For FeCo (CsCl type), the aim is a lattice parameter a of 2.8049 Å within 0.0009 Å. The pressure is varied, and each setting is calculated with PBEsol in GPAW. Only the settings 0, 1.5, 3 and 4.5 GPa were available for the runs.

The first run, at 0 GPa, gives 2.8110 Å. Because pressure usually shortens the lattice parameters, a result that is too high tells us which side of the range to try next. We therefore choose 3 GPa and obtain 2.7986 Å. From a straight line through the latest two values, the target falls at roughly 1.5 GPa. Running the nearest setting, 1.5 GPa, gives 2.8047 Å. This is within the tolerance of the target, so the search ends here.